Finding the share of P replaced by As at which InP (zinc blende) reaches a target mean nearest-neighbour distance

This section seeks the share of P replaced by As that brings the mean nearest-neighbour distance of InP (zinc blende) to 2.66 Å, within 0.01 Å. The calculations are done with vdW-DF-cx in SIESTA. Within this work, runs are possible at 0, 25, 50, 75 and 100 % and at no other settings.

With 75 % as the first setting, the result is 2.62 Å. The value is too low. Which way to move is not yet known from one run, so 25 % is tried next and gives 2.59 Å. Going the other way, the next run is at 100 % and gives 2.66 Å. This is within the tolerance, so the search ends here.

All of the runs described so far are summarised below, in the sequence in which they were performed.

```
share replaced (%)  mean nearest-neighbour distance (Å)
75                                                 2.62
25                                                 2.59
100                                                2.66
```